## Search over share of Ga replaced by B for a set Young's modulus in AlGa3P4 (P-43m)

This brief seeks the share of Ga replaced by B that brings the Young's modulus of AlGa3P4 (P-43m) to 164 GPa within 5 GPa, using PET-OMAD-S+D3(BJ) in UPET. The choice of setting is confined to 0, 33.3, 66.7 and 100 %.

The first run, at 0 %, gives 114 GPa. The first run used a setting at one end of the available range, and its value was too low. Only settings on one side therefore remain, and the next is 66.7 %, which gives 166 GPa. The result is close enough to the target, and no further runs are needed.